Finding the biaxial strain in the (100) plane at which Si2GeO6 (C2) reaches a set density

At which biaxial strain in the (100) plane does the density of Si2GeO6 (C2) come to 3.21 g/cm³? The tolerance is 0.01 g/cm³. Runs are done with PBEsol in VASP. The available settings are -0.8, 0, +0.8 and +1.6 %. No others can be run.

The first run is at 0 %. It gives 3.17 g/cm³. Stretching a crystal usually lowers its density. The value so far is too low. So -0.8 % is tried next. It gives 3.21 g/cm³. The value is within the tolerance. The target was 3.21 g/cm³. Runs made: two runs.